At which strain along [11-20] under uniaxial stress does the mean nearest-neighbour distance of AlN (wurtzite) come to 1.9005 Å, within 0.0004 Å? We answer this with PBEsol calculations in CP2K. Runs are possible only at -1.5, -0.75, 0, +0.75 and +1.5 %.

At +0.75 %, the first run gives 1.8992 Å. The value so far is too low. Since stretching a crystal usually moves its atoms apart, the next run used +1.5 %, which gave 1.9002 Å. 1.9002 Å at +1.5 % meets the target of 1.9005 Å. Total: two runs.